### Required thickness of a film with (11-20) faces for a target electron affinity in ZnS (wurtzite)

We need the thickness of a film with (11-20) faces that brings the electron affinity of ZnS (wurtzite) to 3.05 eV, within 0.01 eV. Runs are made with HSE06@PBE in GPAW 26.7.0. All geometries come from a prior relaxation with PBEsol. We can run at 5.7, 7.6, 9.5 and 11.3 Å and at no other setting.

Run 1 at 7.6 Å gives 3.09 eV. The value is above target. To find the direction, we run at 9.5 Å. Result: 3.12 eV.

The result moved away from the target. Next run is on the opposite side: 5.7 Å. It gives 3.05 eV. This is within the tolerance. The search ends after three runs.